At which biaxial strain in its plane does the film height of CdI2 (single layer) reach 3.419 Å, within 0.005 Å? I ran PBEsol calculations in VASP 6.6.1 to find out. Calculations were possible at -0.8, 0, +0.8 and +1.6 %, and at no other settings.

At −0.8 % the result is 3.446 Å. First run: an extreme setting, and the value is too high. There is nothing further out in that direction, so the search moves the other way. 0 % gives 3.416 Å. That is within the tolerance, so the search stops here.